Sought is a crystal among 12 crystals of space group Pm whose effective electron mass is 0.311 mₑ (within 0.030 mₑ). Candidates are calculated one after the other with PBEsol, using VASP.

Values of band gap, known for each candidate from previous calculations, are summarised in the following table.

| candidate | band gap (eV) |
|---|---|
| Zn2Pb2TeSe3 | 0.6 |
| MgZn4Hg3S8 | 0.7 |
| K2H2SO | 3.1 |
| GaAlSb2 | 0.4 |
| Sc3BN4 | 0.7 |
| Sc3Al3GaBN8 | 2.4 |
| GaInB2N4 | 0.7 |
| Rb4ZnHgCl8 | 3.1 |
| NaLaZn3CdP4 | 0.5 |
| Ba4ClF7 | 6.1 |
| MgCd3S4 | 1.5 |
| Na8Tl2Br2ClF7 | 0.7 |

For crystals of space group Pm, earlier results indicate that the effective electron mass is mostly larger when the band gap is larger. This trend was applied when selecting candidates. The search is started with GaAlSb2. Its effective electron mass is found to be 0.036 mₑ. With the result below the target, Sc3Al3GaBN8 is calculated next, as its band gap of 2.4 eV is larger. This yields 0.323 mₑ. The search is complete at this point. The crystal sought is this one, found after two runs.